## Screening crystals of space group P-6m2 for a given elastic constant C33

The aim is to find, among 11 crystals of space group P-6m2, a crystal whose elastic constant C33 is 112 GPa to within 20 GPa. The elastic constant C33 was computed with PET-OMat-S in UPET 0.3.1, one candidate at a time.

Earlier calculations give the volume per atom of every candidate. These values are collected in the table below.

| candidate | volume per atom (Å³) |
|---|---|
| NaScNi4Si2 | 15.317 |
| Zr2TaNbN4 | 11.391 |
| CdNi2Au2Ge | 15.513 |
| PdIr4Si | 14.464 |
| NbMo3N4 | 10.303 |
| VCo2Pd2Ge | 13.580 |
| Al2Ni7Sn2 | 13.531 |
| ScIn3C3 | 18.304 |
| TiCo6W | 11.492 |
| RbCd6Au4 | 23.884 |
| Ni2CuMo | 12.451 |

The choice is guided by earlier results for crystals of space group P-6m2: those with a larger volume per atom mostly have a lower elastic constant C33.

We started with Al2Ni7Sn2, which gives 261 GPa.

The value lies above the target. A crystal with a larger volume per atom is therefore next: CdNi2Au2Ge, whose volume per atom is 15.513 Å³. It gives 193 GPa.

Fitting a straight line to the last two results gives a volume per atom of about 17.874 Å³ for the target. The next candidate is ScIn3C3 (18.304 Å³), the nearest one remaining, which gives 113 GPa.

This crystal therefore meets the requirement, and no further candidates need to be calculated.